**Search among crystals that contain indium by maximum zone-centre phonon frequency without LO shift**

Among 12 crystals that contain indium, a crystal with a maximum zone-centre phonon frequency without LO shift of 649.34 cm⁻¹ within 20.00 cm⁻¹ is sought. The maximum zone-centre phonon frequency without LO shift is calculated for one candidate at a time, with PBEsol in the unnamed plane-wave code. For each candidate, the mean nearest-neighbour distance has been obtained in earlier calculations. The values are as follows.

| candidate | mean nearest-neighbour distance (Å) |
|---|---|
| GaInCu2O4 (C2/m) | 1.890 |
| InNi2PO6 (R3) | 1.824 |
| AlGa4InP6 (R3) | 2.370 |
| ScInSe2 (R3m) | 2.812 |
| In2SbCl (Pmn2_1) | 2.703 |
| Al2InBiAs2 (P3m1) | 2.564 |
| GaInSe3 (R32) | 2.611 |
| Ga2In2As3P (Pm) | 2.466 |
| InAs (rock salt) | 2.825 |
| CuInS2 (R3m) | 2.328 |
| ScIn5N6 (P3m1) | 2.137 |
| KIn2Cl3 (Immm) | 3.113 |

The choice is guided by earlier results for crystals that contain indium, in which a larger mean nearest-neighbour distance mostly came with a lower maximum zone-centre phonon frequency without LO shift.

Calculation of the first candidate, Ga2In2As3P, yields 316.51 cm⁻¹. With the result too low, GaInCu2O4 is calculated next, as its mean nearest-neighbour distance of 1.890 Å is smaller. The value obtained is 679.71 cm⁻¹. A larger mean nearest-neighbour distance is sought because the last value is too high. The candidate CuInS2 (2.328 Å) is taken and gives 331.52 cm⁻¹. As the last value lies below the target, ScIn5N6, with a smaller mean nearest-neighbour distance of 2.137 Å, follows. It yields 626.45 cm⁻¹. From the results so far and the rule guiding the search, a mean nearest-neighbour distance between 1.890 Å and 2.137 Å is indicated for the wanted crystal. No untried candidate falls in this range, and the search is ended after four runs. The closest result was obtained for ScIn5N6, with 626.45 cm⁻¹.